At which thickness of a film with (001) faces does the band gap of ZnS (P4_2/mnm) come to 2.35 eV, within 0.03 eV? This is found out here by a series of calculations with PBEsol, carried out in VASP. For this question, the settings at which runs can be carried out are 3.8, 7.6, 11.4 and 15.2 Å, and no others.

First, the calculation is run at 7.6 Å, giving 2.63 eV.

Since the value is too high and the right direction is not yet known, a second run is made at 11.4 Å. This gives 2.43 eV.

Since the last step was in the right direction but too short, the next run is made at 15.2 Å, further along. It gives 2.36 eV.

The target is therefore met within the tolerance, and the search ends here after three runs.